Tuning the volume per atom of CoNiSi2 (Pmc2_1) by biaxial strain in the (001) plane

At which biaxial strain in the (001) plane does the volume per atom of CoNiSi2 (Pmc2_1) come to 11.34 Å³, within 0.02 Å³? Calculations with PBEsol in VASP answer this. Runs are available only at the following settings: -2.4, -1.6, -0.8 and 0 %.

A first run at -1.6 % yields 11.40 Å³.

The value so far is too high. Since stretching a crystal usually gives it more volume, the next setting to try is -2.4 %, and it gives 11.31 Å³.

Between -2.4 % and -1.6 % there is no available setting, and neither of them comes within the tolerance of the target. The target, 11.34 Å³, still lies between their two results. The closer of the pair is -2.4 %, at 11.31 Å³, and a straight-line estimate places the target at about -2.13 %.